Searching crystals of space group P2_1/c for a wanted band gap

Which of 15 crystals of space group P2_1/c has a band gap of 1.523 eV, within 0.100 eV? We calculate the band gap with r2SCAN+D3(BJ)-ATM in the unnamed plane-wave code, one candidate at a time.

We already know the volume per atom of each candidate from earlier calculations:

```
candidate      volume per atom (Å³)
SrSnS2                         26.1
H3C4O                          10.0
TeH3C4                         13.6
VO2                             9.1
HfO2                           11.5
HfSe2                          22.9
C5Cl4                          18.3
TiO2                            9.6
HC2                             9.6
ZrO2                           11.7
ZnH10C10I4N2                   15.9
H2C3S2                         13.7
C5F4                           12.1
H3CF                            8.9
ZnH10C10Br4N2                  13.6
```

Earlier results for crystals of space group P2_1/c link the two properties the opposite way: a larger volume per atom mostly comes with a smaller band gap. This holds for crystals of space group P2_1/c, and we use it to guide the choice.

Our first calculation is for H3CF. It gives 7.728 eV.

That is too high. So next we pick a crystal with a larger volume per atom: SrSnS2, at 26.1 Å³. It gives 1.548 eV.

This is the crystal we were looking for.